### Finding the pressure that gives W3MoO12 (I4mm) a target lattice parameter a

This work finds, by PET-MAD-S 1.6 calculations with UPET 0.3.1, the pressure for which the lattice parameter a of W3MoO12 (I4mm) equals 7.425 Å to within 0.003 Å. Within this study, simulations are restricted to 0, 2, 4 and 6 GPa.

We start at 2 GPa and obtain 7.443 Å.

The value so far is too high. Since pressure usually shortens the lattice parameters, the next run uses 4 GPa and gives 7.425 Å. This value is within the tolerance, and the search stops here after two runs.